Which of the crystals of space group R-3m has the wanted maximum zone-centre phonon frequency without LO shift?

Which of 10 crystals of space group R-3m has a maximum zone-centre phonon frequency without LO shift of 293 cm⁻¹, within 10 cm⁻¹? The maximum zone-centre phonon frequency without LO shift is calculated with PET-OMat-S in UPET, one candidate at a time.

From earlier calculations, the mean nearest-neighbour distance is already known for each candidate:

```
candidate   mean nearest-neighbour distance (Å)
Cu6Au                                      2.55
CrMoC2                                     2.10
Zr4VN5                                     2.24
Ag2PSe                                     2.65
Au3Pd3Sn2                                  2.78
Cu5Pt2                                     2.59
Na4PdPt                                    2.95
LiSbTe2                                    3.05
Be2GaCo4Ge                                 2.36
FeNi2Pt                                    2.52
```

The choice is guided by earlier results for crystals of space group R-3m, where a lower maximum zone-centre phonon frequency without LO shift is mostly found together with a larger mean nearest-neighbour distance.

As a first candidate, Na4PdPt gives 171 cm⁻¹.

With the value below the target, Au3Pd3Sn2 is chosen for its smaller mean nearest-neighbour distance of 2.78 Å. It yields 170 cm⁻¹.

For Au3Pd3Sn2, the value moved the wrong way. The mean nearest-neighbour distance alone does not decide the outcome, so we keep going. Since the result is too low, we pick a crystal with a smaller mean nearest-neighbour distance, namely Cu6Au (2.55 Å), and get 247 cm⁻¹.

Drawing a straight line through the last two results gives a mean nearest-neighbour distance of about 2.41 Å. The closest remaining candidate is Be2GaCo4Ge, at 2.36 Å, which gives 393 cm⁻¹.

Next, a linear estimate from the last two results gives a mean nearest-neighbour distance of about 2.49 Å, so FeNi2Pt (2.52 Å) is calculated. It gives 292 cm⁻¹.

The search among the candidates therefore ends with this crystal, whose result lies within the tolerance.